Dependence of the strain normal to the plane of Mg3B2O6 (Pnnm) on biaxial strain in the (010) plane

For Mg3B2O6 (Pnnm), the biaxial strain in the (010) plane was sought at which the strain normal to the plane equalled −0.862 % to within 0.090 %. The strain normal to the plane was calculated with PBEsol using VASP. Only the settings -1.5, -0.75, +0.75 and +1.5 % were accessible to the calculations.

A first calculation was carried out at +0.75 % and gave −0.433 %. The current value was too high, and because a crystal that is stretched in a plane usually gets thinner across it, the search turned to the side this implied. At +1.5 % the result was −0.840 %. As this was within the tolerance, the search stopped at that point.